The question is which thickness of a film with (100) faces brings the minimum direct gap of GeO2 (rutile) to 2.06 eV within 0.02 eV. I calculate this with PBEsol in GPAW. I could only run the calculations at 6.6, 8.9, 11.1 and 13.3 Å.

The first run, at 13.3 Å, gives 1.96 eV. The first run uses the setting at one end of the range and gives a value that is too low. Only settings on one side remain, so 11.1 Å comes next. It gives 2.06 eV. This falls within the tolerance, so I ended the search.